Finding a crystal with a target transverse speed of sound among crystals of space group P-3m1

This search targets a transverse speed of sound of 3.556 km/s (within 0.100 km/s) among 12 crystals of space group P-3m1. I calculate candidates one by one with PBEsol in VASP.

I start from the volume per atom values of the candidates, known from earlier calculations and collected in the following table.

\begin{tabular}{lr}
\hline
candidate & volume per atom (Å³) \\
\hline
Bi2SO2 & 18.196 \\
BaCd2Sb2 & 31.601 \\
AlGaCu2O4 & 10.433 \\
Ti2CN4 & 10.339 \\
NbAl2Ru3 & 13.975 \\
HfNb2C3 & 11.372 \\
GaAg2BiO4 & 14.582 \\
SrCa2As2 & 29.753 \\
HfTa2C3 & 11.333 \\
Ti3Ru2Os & 14.186 \\
Zr2TaC2N & 11.801 \\
HfV2C3 & 9.864 \\
\hline
\end{tabular}

In earlier results for crystals of space group P-3m1, candidates with a larger volume per atom mostly showed a lower transverse speed of sound. I choose the next candidate accordingly.

The first candidate is GaAg2BiO4, for which I obtain 1.779 km/s. Too low. A crystal with a smaller volume per atom comes next, namely HfV2C3 at 9.864 Å³, which gives 4.858 km/s. A linear estimate from the last two points gives a volume per atom of about 11.859 Å³. I therefore calculate Zr2TaC2N, with 11.801 Å³ the closest remaining, and get 4.498 km/s. The result exceeds the target. I therefore choose Ti3Ru2Os, whose volume per atom is larger at 14.186 Å³, and obtain 3.434 km/s. From a linear estimate based on the last two results, I expect the target near a volume per atom of 13.913 Å³. The nearest remaining candidate is NbAl2Ru3, at 13.975 Å³, which yields 3.604 km/s. The value agrees with 3.556 km/s within the tolerance, so this crystal is the answer to the search.